For Si5Ge3 (Cmm2), we look for the strain along [010] under uniaxial stress at which the minimum direct gap equals 0.594 eV within 0.004 eV. Each run uses r2SCAN in VASP. The calculations cover only the settings -1.6, -0.8, 0, +0.8 and +1.6 %.

We begin at −1.6 % and obtain 0.445 eV. The search begins at one end of the available settings. The result lies below the target, which points the search inward. The run with 0 % follows and gives 0.595 eV. This lies within the tolerance, and the search ends after two runs.